Among 12 crystals of space group Cm, I wanted to find one with a mean nearest-neighbour distance of 2.15 Å, allowing 0.03 Å. Rather than calculating all of them, I computed the mean nearest-neighbour distance with PBE in the unnamed code for one candidate after another. The following table shows the mean atomic mass for each candidate, known in advance.

| candidate | mean atomic mass (u) |
|---|---|
| AlGa2N3 | 34.7 |
| Na4SiGeSO5 | 25.4 |
| Si7Sn | 39.4 |
| GaIn2Sb2As | 103.0 |
| KYAl2Au2 | 96.0 |
| In5BN6 | 55.7 |
| Si2Ge2C | 42.7 |
| ZnCdCu2O4 | 46.1 |
| AlGa2B3P6 | 32.1 |
| YGaIn2N4 | 55.5 |
| AlWMo2N4 | 57.3 |
| SiGeN2O | 28.9 |

My choice is guided by earlier results for crystals of space group Cm, in which those with a higher mean atomic mass mostly also show a larger mean nearest-neighbour distance.

The first candidate is KYAl2Au2, with a mean nearest-neighbour distance of 2.77 Å.

Too high. The next choice is therefore Si2Ge2C, with a lower mean atomic mass of 42.7 u. Its result is 2.15 Å.

I stop here, since this crystal meets the target of 2.15 Å.